## A numerical search through crystals that contain lithium for a wanted elastic constant C44

Aim: a crystal among 12 crystals that contain lithium with an elastic constant C44 of 75 GPa, within 3 GPa. Method: LDA in SIESTA 5.4.2, one candidate at a time.

For each candidate the volume per atom is available from earlier calculations and is listed here.

| candidate | structure | volume per atom (Å³) |
|---|---|---|
| LiGa2Co | Heusler | 11.78 |
| CaLi2 | cubic Laves | 25.20 |
| LiIn3O2 | R-3m | 18.79 |
| LiMgPtSn | F-43m | 16.25 |
| LiGaAu | half-Heusler | 17.61 |
| NaLi5As2 | P3m1 | 16.62 |
| LiMg | CsCl type | 18.99 |
| LiAu | CsCl type | 13.82 |
| LiSc2Co | Heusler | 15.23 |
| LiGa2Rh | Heusler | 13.17 |
| Li2Se | antifluorite | 16.99 |
| LiBiO3 | R3c | 11.44 |

In earlier results for crystals that contain lithium, the ones with a larger volume per atom have mostly shown a lower elastic constant C44. This guides which candidate I try next.

The first candidate is LiMg, which gives 35 GPa. With the result below the target, I go to a smaller volume per atom and calculate LiSc2Co (15.23 Å³). It gives 21 GPa. The result for LiSc2Co went against the expected direction, so the volume per atom is not all that matters. I carry on with the search. Since the result falls short of the target, I choose LiBiO3, with a smaller volume per atom of 11.44 Å³. It yields 77 GPa. This is the crystal sought. The search is complete.